**Finding the shear strain between [1-100] and [0001] that gives BN (wurtzite) a target minimum direct gap**

For BN (wurtzite), we look for the shear strain between [1-100] and [0001] at which the minimum direct gap comes to 9.266 eV within 0.020 eV. All runs use GFN1-xTB and are done in tblite 0.8.0. Runs can be done at 0, +1.5, +3 and +4.5 %, but not at any setting in between or beyond.

The first run, at 0 %, gives 9.659 eV. The value from the first run, taken at one end of the settings, is too high. Settings on one side are all that is left to try. Next comes +1.5 %, giving 9.579 eV. The change helped, just not enough, so we push on to +4.5 %. The result there is 9.263 eV. That falls close enough to 9.266 eV, and the search is done. If we interpolate between the runs, the value of exactly 9.266 eV falls at about +4.47 %.